# Picking one of the films that contain nitrogen by its density of states near the Fermi level

Here we search 11 films that contain nitrogen for a density of states near the Fermi level of 0.359 states/eV per atom. The tolerance is 0.020 states/eV per atom. We calculate one candidate after the other with r2SCAN in VASP 6.6.1.

From earlier calculations, each candidate has a known mean nearest-neighbour distance. The table collects them.

\begin{tabular}{lrrr}
\hline
candidate & crystal structure & film & mean nearest-neighbour distance (Å) \\
\hline
Zr2Hf3N5(010) & Immm & 9.0 Å & 2.18 \\
HfN(001) & rock salt & 13.5 Å & 2.20 \\
Zr2CN(11-20) & R-3m & 4.9 Å & 2.25 \\
Ti2NbN3(001) & I4/mmm & 6.4 Å & 2.09 \\
ZrV2N3(10-10) & P-3m1 & 7.8 Å & 1.98 \\
Ti5MoN6(100) & C2/m & 4.5 Å & 2.05 \\
ZrTiCN(110) & P4/mmm & 4.5 Å & 2.13 \\
Au4IN(100) & I-4m2 & 10.8 Å & 2.19 \\
Ta3WN4(100) & Imm2 & 4.4 Å & 2.10 \\
ZrHf2CN(11-20) & R3m & 4.9 Å & 2.11 \\
Nb6C5N(10-10) & P-31m & 9.2 Å & 2.14 \\
\hline
\end{tabular}

We can lean on earlier results for films that contain nitrogen. In those, crystals with a larger mean nearest-neighbour distance mostly had a lower density of states near the Fermi level. The choice follows this trend.

First candidate: Ta3WN4(100). Its density of states near the Fermi level is 0.750 states/eV per atom. This is too high, so we go to a crystal with a larger mean nearest-neighbour distance. That is Zr2CN(11-20), with 2.25 Å. Its result is 0.355 states/eV per atom. It meets the target within the tolerance. We have found our crystal.